# The volume per atom of crystals that contain tantalum and the choice of a candidate

The search is for a crystal among 9 crystals that contain tantalum whose volume per atom is 14.06 Å³, within 0.20 Å³. Candidates are calculated one at a time with PBE in Quantum ESPRESSO 7.5. For all candidates, the mean atomic mass is known beforehand. It is listed below.

```
candidate  structure  mean atomic mass (u)
TaNbGaCo3      P-6m2                 86.73
YTaO4           P2_1                 55.64
Ta3Ga           Cmmm                153.14
TiTaSi2         Immm                 71.25
HfTaGaCo3      P-6m2                100.99
Ta2C       CdI2 type                124.64
Ta2PtW        P4/mmm                185.20
Ta6CN2         P-31c                125.08
TaVN2           Imm2                 64.98
```

Since earlier results for crystals that contain tantalum mostly pair a higher mean atomic mass with a larger volume per atom, the candidates are chosen accordingly. For HfTaGaCo3, the first candidate, the calculated volume per atom is 13.66 Å³. Too low a result calls for a higher mean atomic mass. The choice falls on Ta2C, whose mean atomic mass is 124.64 u, and it gives 13.94 Å³. It is thus the crystal that was looked for.